**Screening crystals that contain indium for a target band gap**

Which of 13 crystals that contain indium has a band gap of 1.42 eV, within 0.06 eV? We calculate the band gap one candidate at a time with PBEsol in Quantum ESPRESSO 7.5. The underlying crystal structures were obtained by relaxation with PBE. Already known for all candidates is the mean atomic mass, shown below.

\begin{tabular}{lr}
\hline
candidate & mean atomic mass (u) \\
\hline
GaInSbAs (R3m) & 95.3 \\
ZnIn2O4 (spinel) & 51.3 \\
Ga2InBSb4 (P3m1) & 94.0 \\
AlInO3 (Imma) & 38.0 \\
In2CuSn (P3m1) & 103.0 \\
TiInN2 (C2/m) & 47.7 \\
AlGa2In2N5 (Imm2) & 46.6 \\
Ga2InN3 (P-3m1) & 49.4 \\
InAlN2 (Pna2\_1) & 42.5 \\
In3Pd2 (P-3m1) & 111.5 \\
GaInO3 (C2/m) & 46.5 \\
InAlN2 (R-3m) & 42.5 \\
AlIn5Sb4As2 (P3m1) & 103.2 \\
\hline
\end{tabular}

The choice is guided by earlier results for crystals that contain indium: those with a higher mean atomic mass mostly have a smaller band gap.

The calculation begins with AlIn5Sb4As2 and yields 0.00 eV. The result falls short of the target. Next is InAlN2 (R-3m), with a lower mean atomic mass of 42.5 u, which yields 1.43 eV. The search stops here: this is the crystal sought.